Here the volume per atom of CuAgSn (I4/mmm) should come out at 18.41 Å³, within 0.01 Å³. The unknown is the strain along [110] under uniaxial stress. We search for it with r2SCAN runs in the unnamed plane-wave code. Runs are only possible at -1, 0, +1 and +2 %.

To begin, we take +2 %. This yields 18.55 Å³.

The current value is too high. It is known that stretching a crystal usually gives it more volume. This points towards +1 %, which gives 18.49 Å³.

Fit a straight line to the last two points. It meets the target at about −0.3 %. So the next run is at 0 %, the nearest setting, and gives 18.41 Å³.

The result falls within the tolerance. No further runs are needed.